Zr3HfO8 (Pmmm): pressure needed for a chosen density

Goal: find the pressure at which the density of Zr3HfO8 (Pmmm) reaches 7.368 g/cm³, within 0.020 g/cm³. Calculations with PBE in VASP 6.6.1 answer this. The settings open to us are limited to 0, 3, 6 and 9 GPa.

Starting at 9 GPa: 7.490 g/cm³. Pressure raises the density. With the current value too high, that points to 6 GPa, which gives 7.408 g/cm³.

Right direction, but too short a step. Going further, to 3 GPa, gives 7.323 g/cm³. Neither 3 GPa nor 6 GPa is within the tolerance, although 7.368 g/cm³ falls between their results and no available setting lies between them. Best: 6 GPa, 7.408 g/cm³. Interpolating linearly gives about 4.6 GPa.

Runs described so far, listed in the order made:

<table>
<tr><th>pressure (GPa)</th><th>density (g/cm³)</th></tr>
<tr><td>9</td><td>7.490</td></tr>
<tr><td>6</td><td>7.408</td></tr>
<tr><td>3</td><td>7.323</td></tr>
</table>